# GaAs (zinc blende): adjusting biaxial strain in the (001) plane to obtain a required maximum zone-centre phonon frequency without LO shift

The maximum zone-centre phonon frequency without LO shift of GaAs (zinc blende) is to be brought to 310 cm⁻¹, within 1 cm⁻¹, by adjusting the biaxial strain in the (001) plane. All runs use bond-order in LAMMPS. Results can be obtained at -2, -1, 0, +1 and +2 %. Intermediate or additional settings are not available.

At +1 %, the initial calculation yields 302 cm⁻¹.
This is too low. As a single run does not show which direction to take, a second run is made at −1 %. It gives 310 cm⁻¹.
The value is sufficiently close to the target of 310 cm⁻¹, and the search is complete after two runs.